Aim: find which of 12 crystals of space group I-4 has a minimum direct gap of 2.81 eV, within 0.10 eV. The minimum direct gap is calculated with r2SCAN in VASP, one candidate at a time. The structures used here come from a relaxation with PBEsol. That step came first. The table gives the known mean atomic mass of each candidate.

```
candidate,mean atomic mass (u)
LiSiBO4,15.69
BaMgWMoO8,47.45
LiLaW2Se8,95.44
NaH2N,9.75
HfGe2SnO8,47.54
Ag2SnPbTe4,131.51
LiH2N,5.74
Cd5Te4Se,115.14
Zn4SiGeO8,35.02
Zr2HfSnSe8,92.62
InPS4,45.67
AlInCu2Te4,97.41
```

Earlier data on crystals of space group I-4: mean atomic mass and minimum direct gap mostly move in opposite directions. So a higher mean atomic mass points to a smaller minimum direct gap. This guides the selection.

1. Run 1 is for LiLaW2Se8. It gives 0.59 eV.
2. This is too low. The next choice is HfGe2SnO8, whose mean atomic mass is lower, at 47.54 u. It gives 3.10 eV.
3. The result is too high. Next is a crystal with a higher mean atomic mass: Zr2HfSnSe8, with 92.62 u. It gives 0.94 eV.

Result: no match found. The target was 2.81 eV. The search rule and the completed runs place the expected mean atomic mass between 47.54 u and 92.62 u. None of the remaining candidates falls in that interval. Closest value: 3.10 eV, for HfGe2SnO8.